The task is to find the thickness of a film with (0001) faces that brings the density of states near the Fermi level of Hf (hcp) to 1.275 states/eV per atom within 0.030 states/eV per atom. To this end, calculations were performed with PBEsol in CP2K. Only the settings 7.5, 10, 12.5 and 15 Å are open to calculation in the present work.

The initial run was made at 7.5 Å and produced 1.750 states/eV per atom. The first run used the setting at one end of the range, and its value came out too high. That leaves only the settings on one side, so 10 Å is tried next. It gives 1.268 states/eV per atom. This value agrees with the target of 1.275 states/eV per atom within the tolerance, and the search ends here.